Which of 12 crystals of space group C2/c has a minimum direct gap of 3.8 eV, within 0.2 eV? To find out, we calculate the minimum direct gap with HSE06 in VASP, one candidate at a time. Before these calculations, the structures had been relaxed with another method, PBEsol.

The table below gives the known mean atomic mass of each candidate.

```
candidate  mean atomic mass (u)
Li2ZrO3                      26
SrC2                         37
Li2HfO3                      40
AlCuSi2O6                    24
Cd2As3I                      96
TiGe2O6                      32
SbS2                         62
Ge2SnO6                      40
Li2PbO3                      45
MgGeO3                       29
Li2TiO3                      18
NiAs2                        70
```

For crystals of space group C2/c, earlier results show that the mean atomic mass and the minimum direct gap mostly move in opposite directions, so that a higher mean atomic mass goes with a smaller minimum direct gap. We used this trend to pick the next candidate. First we calculate SbS2, which gives 1.3 eV. Since we are below the target, we look for a lower mean atomic mass. For Li2ZrO3 it is 26 u, and the result is 5.6 eV. This is too high, so we next take a crystal with a higher mean atomic mass: Li2PbO3, whose mean atomic mass is 45 u. It gives 2.5 eV. If the result changes linearly with the mean atomic mass through the last two points, the target lies at about 37 u. We therefore take SrC2, whose mean atomic mass of 37 u is the closest left, and get 3.8 eV. With this result the crystal meets the requirement, and the search stops.